The target is a density of 8.26 g/cm³, within 0.08 g/cm³, and the candidates are 8 crystals of space group P-6m2 that contain germanium. Calculations with PET-OMat-S in UPET are run for one of them at a time.

Each candidate's mean atomic mass is known in advance. Here they are.

| candidate | mean atomic mass (u) |
|---|---|
| Ti6CrGeC4 | 38.32 |
| Co2Ni2SiGe | 55.99 |
| LaGePb | 139.58 |
| Fe2SiGe | 53.10 |
| MgCo6Si5Ge | 45.46 |
| Co5Ni2SiGe3 | 59.82 |
| Co3SiGe | 55.50 |
| Co2Pt2SiGe | 101.46 |

Among crystals of space group P-6m2 that contain germanium, a higher mean atomic mass has mostly gone with a higher density in earlier results. We use this to decide which candidate to try.

1. For Co3SiGe, the first candidate, the density is 7.36 g/cm³.
2. Since the value is too low, we pick a candidate with a higher mean atomic mass. That is Co5Ni2SiGe3, at 59.82 u, which yields 8.23 g/cm³.

This is the crystal we were looking for, and the search ends here.